Screening crystals of space group I4_1md for a desired density

The aim is to find, among 12 crystals of space group I4_1md, one with a density of 6.5 g/cm³ within 0.2 g/cm³. Candidates are calculated one at a time with PET-OMAD-S in UPET 0.3.1.

For all candidates the mean atomic mass is known in advance, as listed here.

| candidate | mean atomic mass (u) |
|---|---|
| Al2TeS2 | 49.1 |
| WP | 107.4 |
| NbN | 53.5 |
| CaPdTe | 91.4 |
| TiAlGa | 48.2 |
| SiPbO4 | 49.9 |
| HfSnO4 | 60.2 |
| GeSnO4 | 42.6 |
| TiSnO4 | 38.4 |
| MgAl2Se2S2 | 42.9 |
| MgZnF4 | 27.6 |
| WSiO4 | 46.0 |

Earlier results for crystals of space group I4_1md show that those with a higher mean atomic mass mostly have a higher density. This guides the choice of candidates. For the first candidate, TiSnO4, the density is found to be 5.7 g/cm³. This is too low, so a crystal with a higher mean atomic mass is taken next: WSiO4, whose mean atomic mass is 46.0 u. It gives 8.1 g/cm³. Drawing a straight line through the two latest results gives a mean atomic mass of about 40.9 u. GeSnO4, with 42.6 u, is closest among those left and yields 6.5 g/cm³. The crystal therefore meets the requirement, and the search stops after three runs.